### Mo (bcc): finding the share of Mo replaced by Ta that gives the wanted lattice parameter a

The question here is which share of Mo replaced by Ta brings the lattice parameter a of Mo (bcc) to 3.1044 Å, within 0.0070 Å. I ran LDA in GPAW to find it. The available runs cover 0, 25, 50, 75 and 100 % and nothing in between.

The first run, at 50 %, gives 3.1707 Å. Since the result is too high and one point gives no direction, I add a run at 100 %. It gives 3.2518 Å.

Drawing a straight line through the last two results puts the target at about 9 %. At 0 %, the nearest setting I can use, the result is 3.1077 Å. This lies close enough to the target of 3.1044 Å, and I stopped after three runs.